At which share of Ge replaced by Si does the volume per atom of Ge2SnN4 (Pm) reach 12.446 Å³, within 0.080 Å³? We answer this with PBEsol calculations in the unnamed code. The search is limited to 0, 25, 50, 75 and 100 %. Runs at other settings are not possible.

The first run, at 100 %, gives 12.016 Å³. The first run used an end setting and gave a value that was too low. Only settings on one side remain. The next is 50 %, which gives 12.887 Å³. A linear estimate from the last two runs points to about 75 %. We run the nearest setting, 75 %, and get 12.433 Å³. The value is close enough. The search ends after three runs.